Out of 12 crystals that contain magnesium, which one comes to a band gap of 2.79 eV, within 0.20 eV? We check the candidates one after another with PBE+U in VASP. The structures themselves were not relaxed in these calculations. That step had been done earlier with PBE. The table below gives the mean atomic mass, which is known for all candidates:

```json
[
  {"candidate": "La2MgCrO6", "structure": "R-3", "mean atomic mass (u)": 45},
  {"candidate": "MgTi2ZnO6", "structure": "R3", "mean atomic mass (u)": 28},
  {"candidate": "MgTiO3", "structure": "I4/mcm", "mean atomic mass (u)": 24},
  {"candidate": "LaMg2", "structure": "I4_1/amd", "mean atomic mass (u)": 63},
  {"candidate": "MgCoO2", "structure": "Pmn2_1", "mean atomic mass (u)": 29},
  {"candidate": "La2MgTiO6", "structure": "R-3", "mean atomic mass (u)": 45},
  {"candidate": "MgMnSe2", "structure": "P-4m2", "mean atomic mass (u)": 59},
  {"candidate": "MgCO3", "structure": "R-3c", "mean atomic mass (u)": 17},
  {"candidate": "MgCuO2", "structure": "Pmn2_1", "mean atomic mass (u)": 30},
  {"candidate": "La2MgMoO6", "structure": "R-3", "mean atomic mass (u)": 49},
  {"candidate": "Mg2As2O7", "structure": "C2/m", "mean atomic mass (u)": 28},
  {"candidate": "MgZnSeS", "structure": "P3m1", "mean atomic mass (u)": 50}
]
```

For crystals that contain magnesium, earlier results show that mean atomic mass and band gap tend to move in opposite directions: a higher mean atomic mass mostly means a smaller band gap. We use this to pick the next candidate.

Our first calculation, for La2MgCrO6, gives 0.00 eV.

The result is below the target, so we turn to a crystal with a lower mean atomic mass, namely MgCO3 (17 u), which gives 4.98 eV.

A straight line through the last two results puts the target at a mean atomic mass of about 29 u. Of the crystals left, MgCoO2 comes closest, at 29 u, and it gives 1.59 eV.

On a straight line through the last two results, the target falls at a mean atomic mass of about 25 u. So we try MgTiO3, the closest one left at 24 u, and get 2.82 eV.

This crystal fits the target of 2.79 eV, and the search ends here.